The aim is the pressure at which SiGeN2O (Cc) has a volume per atom of 12.254 Å³, to within 0.040 Å³. Calculations use PET-OMat-S in UPET. Runs are restricted to 0, 2, 4 and 6 GPa, and the search is confined to these settings.

The first run, at 0 GPa, gives 13.157 Å³. It is known that pressure lowers the volume per atom. Because the current value is too high, the next run used 2 GPa and obtained 12.896 Å³.

A linear estimate puts the target at roughly 6.9 GPa, so the next run is at 6 GPa, the closest setting. It gives 12.276 Å³. That result is within the tolerance, and the search stops after three runs.